Target: a band gap of 1.862 eV, within 0.070 eV. Candidates: 12 crystals that contain indium. Method: AM05 in Quantum ESPRESSO 7.5, one candidate at a time. Before these calculations, all structures had been relaxed with PBEsol. The table lists the mean atomic mass of each candidate. These values are already known.

```
candidate,mean atomic mass (u)
ScInN2 (Pm),46.9
Sc2InN3 (I4/mmm),41.1
AlInS3 (P6_3/mmc),47.6
YAl2InN4 (C2/m),39.2
Ga2InN3 (P3m1),49.4
GaInCdSe4 (I-4),87.5
Al2GaInN4 (P4/mmm),36.8
In3AsP2 (Cm),80.2
ScGa2InO6 (R3),39.5
InAgO (Cmme),79.6
Al2Ga2InAs5 (R3m),68.3
In3SbAsP (Cm),95.4
```

In earlier results for crystals that contain indium, the mean atomic mass and the band gap mostly move in opposite directions. A higher mean atomic mass points to a smaller band gap. This guides the search.

1. The search begins with In3AsP2, which gives 0.228 eV.
2. The result is below the target. Next is YAl2InN4, whose mean atomic mass is lower, at 39.2 u. It gives 1.868 eV.

This is the one that was looked for. The search stops after two runs.